The search covers 14 crystals that contain aluminium and seeks a volume per atom of 32.272 Å³, within 0.600 Å³. The volume per atom of each candidate is calculated separately with r2SCAN in GPAW. The mean atomic mass of each candidate is already known and is listed below.

\begin{tabular}{lrr}
\hline
candidate & structure & mean atomic mass (u) \\
\hline
AlInAsP & Pmn2\_1 & 61.9 \\
LiY2Al & Heusler & 52.9 \\
NaMg2AlSe4 & I-42m & 51.8 \\
AlB3Sb4 & P-43m & 68.3 \\
Al2PN & P-3m1 & 24.7 \\
InAlSb2 & P3m1 & 96.3 \\
LiAlSi & half-Heusler & 20.7 \\
LiAlSe2 & R3m & 48.0 \\
Al5W3 & Pmmm & 85.8 \\
LiAlTe2 & P3m1 & 72.3 \\
NbAl3C4 & Cmmm & 27.7 \\
Ti3Al5 & Pmmm & 34.8 \\
AlCuO2 & P3m1 & 30.6 \\
Al2AgAuO4 & P-6m2 & 52.9 \\
\hline
\end{tabular}

Among crystals that contain aluminium, a higher mean atomic mass mostly goes with a larger volume per atom, according to earlier results. The search makes use of this. The calculation for NaMg2AlSe4, taken first, yields 26.396 Å³. This result is too low, so the next candidate has a higher mean atomic mass: AlB3Sb4, with 68.3 u. It gives 20.803 Å³. With AlB3Sb4, the result moved away from the target. The mean atomic mass is therefore not all that counts, and further candidates are needed. To raise the value, the next candidate is InAlSb2, with a higher mean atomic mass of 96.3 u. Its result is 32.008 Å³. With this result the search for a crystal matching 32.272 Å³ is complete.